Locating the biaxial strain in the (001) plane at which Fe2Co3Ni2Pt (Pmmm) reaches a set density

The aim is to find the biaxial strain in the (001) plane at which Fe2Co3Ni2Pt (Pmmm) has a density of 10.813 g/cm³, to within 0.008 g/cm³. Calculations use CHGNet 0.3.0 in the chgnet package. Only the settings -3, -2, -1 and 0 % can be computed, and the search is restricted to them.

Starting from 0 %, the calculation returns 10.725 g/cm³.

The current result is too low, and stretching a crystal usually lowers its density. The search accordingly continues with -1 % and obtains 10.773 g/cm³.

From the last two runs, a linear estimate gives -1.8 %. At -2 %, the closest available setting, the result is 10.816 g/cm³.

With this, the target is met and the search is complete.